### Lattice parameter c of SiGe2Sn (P3m1) as a function of pressure

Question: at which pressure does the lattice parameter c of SiGe2Sn (P3m1) reach 6.9023 Å, within 0.0070 Å? Answered by calculations with MACE-MPA-0 in MACE. The admissible settings are 0, 1.5, 3 and 6 GPa, and no others.

At 6 GPa, the first run gives 6.7595 Å. The value so far is too low. Since pressure usually shortens the lattice parameters, the next setting is 1.5 GPa, on the side this indicates. It gives 6.8574 Å. A straight line through the last two runs reaches the target at about −0.6 GPa. The nearest available setting is 0 GPa, which gives 6.9020 Å. This is within the tolerance, and the search ends.